Using VASP with r2SCAN, 13 crystals that contain oxygen are screened one at a time for a Young's modulus of 333 GPa, within 10 GPa.

For each candidate, the volume per atom is already known from earlier calculations:

```
candidate      structure  volume per atom (Å³)
SnSO                Imma                  18.6
SeO3                R-3c                   9.5
Rb2O        antifluorite                  25.7
SrCaTi2O6          Fm-3m                  11.7
Sr3SnO             Pm-3m                  27.4
TiSiO4             F-43m                  20.5
RuSbO3               R3c                  12.0
Si3SnO8             Pmmm                   8.9
SrNb2PbO6          Fm-3m                  13.3
PbTiO3              P4mm                  12.9
BiO2            I4_1/amd                  17.6
ZrTiAl4O10          Amm2                  10.6
AlBiO3               R3c                  11.0
```

For crystals that contain oxygen, earlier results link a larger volume per atom to a lower Young's modulus in most cases. The choice of candidates follows that trend.

1. Run 1: SrCaTi2O6, with 296 GPa.
2. The value is below target. A smaller volume per atom should help, so SeO3 (volume per atom 9.5 Å³) was run next and gives 327 GPa.

That matches the target of 333 GPa, and the search ends after two runs.